### Screening crystals that contain bismuth by formation energy

We look for the crystal among 16 crystals that contain bismuth whose formation energy is -0.808 eV/atom, within 0.070 eV/atom, and calculate the formation energy of one candidate at a time with PBE+D3(BJ) in VASP. Earlier calculations supply the mean nearest-neighbour distance for all candidates, and the table below lists them.

| candidate | mean nearest-neighbour distance (Å) |
|---|---|
| Bi2Sb2TeSe4S (Pm) | 2.8297 |
| TaBiBr8 (P2/m) | 2.5859 |
| Ca4BiI5 (I4/mmm) | 3.1084 |
| Nb2PbBi2O9 (I4/mmm) | 2.1134 |
| BiSbSe2I2 (Pmc2_1) | 2.8686 |
| In2AuBi2 (I4mm) | 3.1581 |
| BiSbSe3 (R3m) | 2.8647 |
| Bi2Sb2TeSe5 (Pm) | 2.8752 |
| SnBi2S6 (R3) | 2.6169 |
| Bi4Sb4Te6SeS5 (Pm) | 2.9208 |
| Nb2Bi2Te3Se5 (Pm) | 2.6781 |
| NaBiAsBr (R3m) | 2.8289 |
| In2BiSbTe6 (Cm) | 2.9835 |
| Bi5SbTe9 (Cm) | 3.0735 |
| HgBiO2 (P6_3/mmc) | 2.3028 |
| BaBiS2F (P4/nmm) | 2.6298 |

Among crystals that contain bismuth, a larger mean nearest-neighbour distance mostly goes with a higher formation energy, as earlier results show. The search uses this to pick candidates.

The first candidate is Bi4Sb4Te6SeS5, and its formation energy is -0.298 eV/atom. That is too high, so the next candidate has a smaller mean nearest-neighbour distance: BaBiS2F, at 2.6298 Å. It gives -1.890 eV/atom. The linear estimate from the two latest results points to a mean nearest-neighbour distance near 2.8276 Å. The closest remaining candidate is NaBiAsBr, at 2.8289 Å, which yields -0.769 eV/atom. With this result, the search has found the crystal it looks for.